Search over biaxial strain in its plane for a chosen minimum direct gap of W2TeSe3 (single layer)

Using PBE in GPAW 26.7.0, I searched for the biaxial strain in its plane at which W2TeSe3 (single layer) has a minimum direct gap of 1.38 eV, to within 0.02 eV. The available runs cover 0, +0.8, +1.6 and +3.2 % and nothing in between.

At 0 % the result is 1.41 eV. My first run used a setting at one end of the available range, and the value came out too high. That left only the settings on one side. I ran +1.6 % next, and it gave 1.25 eV. The target lies between the results at 0 % and +1.6 %, so I run +0.8 %, between them. It gives 1.33 eV. No available setting hits the target of 1.38 eV within the tolerance. It lies between the results of 0 % and +0.8 %, which are next to each other. Of these two, 0 % comes closest, giving 1.41 eV. By a straight line between them, the target would be reached at about +0.30 %.